We are looking for a crystal among 8 crystals of four elements whose band gap is 2.990 eV, give or take 0.200 eV. Each candidate is calculated separately with HSE06 in VASP. Structure relaxation was done beforehand, using PBEsol.

The table below lists the mean atomic mass of each candidate, which is already known.

| candidate | mean atomic mass (u) |
|---|---|
| GaInBAs3 (P3m1) | 70.0 |
| Ba2HfTiO6 (Fm-3m) | 59.7 |
| Hf2TiPb3O9 (P3m1) | 78.0 |
| Sr4Ca4GeSn3 (Pm) | 78.3 |
| NaAgAu2F8 (I422) | 56.4 |
| Na2AlBS4 (I-4) | 26.5 |
| MgZnSi2N4 (Pc) | 25.2 |
| SrTi2PbO6 (I4mm) | 48.7 |

We can use a trend from earlier results here. For crystals of four elements, those with a higher mean atomic mass mostly have a smaller band gap.

We start with SrTi2PbO6, which gives 3.212 eV. Since the result is too high, the next candidate should have a higher mean atomic mass. We take NaAgAu2F8 (56.4 u) and get 2.853 eV. With this result, the crystal we were after has been found.